### A target Debye temperature among crystals of space group R3m

To find a crystal with a Debye temperature of 293 K, within 10 K, among 11 crystals of space group R3m, we calculate the Debye temperature of the candidates one by one, with PET-MAD-S 1.6 in UPET. The mean atomic mass is already known for each candidate, as listed below.

| candidate | mean atomic mass (u) |
|---|---|
| Al7As6P | 47.81 |
| Al7Sb5As2 | 67.68 |
| TiTa2NbC4 | 68.84 |
| Zn4CdTe2S3 | 72.53 |
| Al4As3P | 45.46 |
| TaNb3WC5 | 70.36 |
| Al3In2As2P3 | 55.34 |
| In4As2PN | 81.76 |
| Al3B2AsP4 | 30.14 |
| Cd4HgTe5 | 128.82 |
| Ga2SbAs | 84.03 |

We are guided by earlier results for crystals of space group R3m, in which those with a higher mean atomic mass mostly show a lower Debye temperature.

For Ga2SbAs, the first candidate, the Debye temperature is 282 K. We are below the target, so we move to a lower mean atomic mass and take In4As2PN (81.76 u). The result is 260 K. The result for In4As2PN went against the rule of thumb, away from the target. This shows the mean atomic mass is not the whole story, and the search continues. We are below the target, so we move to a lower mean atomic mass and take Zn4CdTe2S3 (72.53 u). The result is 261 K. Too low. The next candidate, Al7Sb5As2, has a lower mean atomic mass of 67.68 u and gives 299 K. With this crystal the target of 293 K is met, and the search ends after four runs.